The search concerns which of 13 films that contain oxygen has an electron affinity of 4.30 eV to within 0.10 eV. Candidates are evaluated one by one using LDA in VASP. The crystal structures were not relaxed in these calculations but taken from a prior relaxation with PBEsol. Values of the band gap from earlier calculations are given below for all candidates.

| candidate | crystal structure | film | band gap (eV) |
|---|---|---|---|
| SiO2(100) | Pna2_1 | 10.2 Å | 2.25 |
| GeSnO4(010) | Cmmm | 13.1 Å | 0.95 |
| MgSnO3(11-20) | R-3 | 7.9 Å | 1.33 |
| CuScO2(11-20) | – | 10 Å, Sc at the surface | 2.29 |
| MgSnO2(010) | P2_1/m | 5.3 Å | 1.41 |
| TaVO5(010) | P2_1/m | 3.7 Å | 1.78 |
| AlNO4(100) | P2_1 | 3.9 Å | 5.04 |
| Cu2O(111) | Pn-3m | 9.7 Å | 0.57 |
| SnSiO4(010) | Cmmm | 9.7 Å | 1.31 |
| TiO2(101) | P4_2/mnm | 5.0 Å | 2.42 |
| HfO2(001) | rutile | 8.0 Å | 3.13 |
| AlGaO3(110) | C2/m | 11.6 Å | 1.93 |
| Sc2O3(0001) | R-3c | 9.4 Å | 4.07 |

The choice of candidates is guided by earlier results for films that contain oxygen, in which those with a larger band gap mostly show a smaller electron affinity.

1. TaVO5(010) is calculated first and gives 5.40 eV.
2. Since this result is too high, a crystal with a larger band gap is selected next: HfO2(001), with 3.13 eV, which gives 2.42 eV.
3. The target is estimated at a band gap of about 2.28 eV by a straight line through the last two points, and CuScO2(11-20), with 2.29 eV, is the closest remaining choice. It gives 2.38 eV.
4. For CuScO2(11-20), the deviation from the target increases rather than decreases, which shows that the band gap is not all that matters. The search proceeds. A smaller band gap is sought next because the value is too low, and AlGaO3(110), with a band gap of 1.93 eV, gives 4.31 eV.

With this value, the target of 4.30 eV is reached, and this crystal was taken as the answer after four runs.